# Finding the biaxial strain in the (0001) plane that gives YSc2N3 (P-3m1) a chosen mean nearest-neighbour distance

The mean nearest-neighbour distance of YSc2N3 (P-3m1) is to be brought to 2.281 Å, within 0.001 Å, by varying the biaxial strain in the (0001) plane. Each run is a PBEsol calculation in VASP 6.6.1. Runs are possible only at the following settings: -1, -0.5, 0, +0.5 and +1 %.

A first run at 0 % yields 2.287 Å.

The result so far is too high. As stretching a crystal usually moves its atoms apart, the search moves to -0.5 %, which yields 2.281 Å. The result is close enough to 2.281 Å, and the search is complete after two runs.